The task is to pick from 16 crystals that contain lead one whose minimum direct gap is 2.72 eV, to within 0.10 eV. I run PBE calculations in VASP for one candidate after another. Earlier calculations give the formation energy of each candidate, as listed below.

| candidate | structure | formation energy (eV/atom) |
|---|---|---|
| CdPbTe2 | I4/mcm | -0.2941 |
| Hg2PbSeS2 | P3m1 | -0.2115 |
| MgPb3Se4 | R-3m | -0.7052 |
| ZrSnPb2O6 | R3m | -1.9627 |
| Pb5Te3Se2 | R3m | -0.3176 |
| Hf2SiPbO8 | I-4m2 | -2.5249 |
| CdPbF4 | R-3m | -2.2683 |
| Al2SnPbO6 | R3 | -2.0636 |
| Ba3Nb2PbO9 | P6_3/mmc | -2.6668 |
| Mg3PbS4 | R3m | -1.1229 |
| SrAl4PbTe8 | P422 | -0.6418 |
| La2ZrPbO6 | R-3 | -2.9178 |
| Zn3WPb3Sb2O14 | P321 | -1.4330 |
| Si5PbN8 | Pm | -0.5851 |
| CdPb5Se2S4 | C2/m | -0.5265 |
| ZrTi2Pb3O9 | Pm | -2.3849 |

Among crystals that contain lead, a higher formation energy has mostly gone with a smaller minimum direct gap in earlier results, and this guides my choice. The first candidate is Al2SnPbO6. Its minimum direct gap is 2.21 eV. Since that falls short, I pick Hf2SiPbO8, with the lower formation energy of -2.5249 eV/atom. Its result is 2.00 eV. The value for Hf2SiPbO8 moved the wrong way. The formation energy is clearly not the only thing that counts, and I continue. To bring the value up I need a lower formation energy, so I calculate La2ZrPbO6 (-2.9178 eV/atom) and find 2.77 eV. That matches the target of 2.72 eV within the tolerance, so I stop here.